Which of 11 crystals of four elements has a band gap of 4.8 eV, within 0.1 eV? We calculate the band gap one candidate at a time with PBE0+D3(BJ) in the unnamed code. The calculations use structures previously relaxed with r2SCAN. Known values of mean atomic mass for all candidates are given below.

```json
[
  {"candidate": "YAlGa6N8 (C2/m)", "mean atomic mass (u)": 40.4},
  {"candidate": "KNaH2Se2 (Pm)", "mean atomic mass (u)": 37.0},
  {"candidate": "Ga4In4As3P5 (Amm2)", "mean atomic mass (u)": 69.9},
  {"candidate": "YGa6InN8 (C2/m)", "mean atomic mass (u)": 45.9},
  {"candidate": "KNaH2S2 (Pm)", "mean atomic mass (u)": 21.4},
  {"candidate": "YScGa6N8 (C2/m)", "mean atomic mass (u)": 41.5},
  {"candidate": "AlGa2InAs4 (R3m)", "mean atomic mass (u)": 72.6},
  {"candidate": "La2YAl3O9 (P4/mmm)", "mean atomic mass (u)": 39.4},
  {"candidate": "AlGa2InSb4 (R3m)", "mean atomic mass (u)": 96.0},
  {"candidate": "La2YSc3O9 (P4/mmm)", "mean atomic mass (u)": 43.0},
  {"candidate": "AlGa2InP4 (R3m)", "mean atomic mass (u)": 50.6}
]
```

Earlier results for crystals of four elements show that a higher mean atomic mass mostly goes with a smaller band gap, which guides the choice.

1. The first candidate, YAlGa6N8, gives 2.1 eV.
2. This is too low, so a crystal with a lower mean atomic mass follows: KNaH2S2 (21.4 u), giving 4.8 eV.

This is the crystal sought, found after two runs.